This search looks for the pressure at which the lattice parameter a of TiNiGe (half-Heusler) comes to 5.588 Å, within 0.007 Å. Each run uses PET-OMat-S in UPET. Only the values 0, 3, 6 and 12 GPa can be sampled in the calculations.

The first run, at 0 GPa, gives 5.662 Å. The last value was too high. It is known that pressure usually shortens the lattice parameters. This points to 6 GPa as the next setting. The run gave 5.589 Å. This value is close enough to the target. The search is complete after two runs.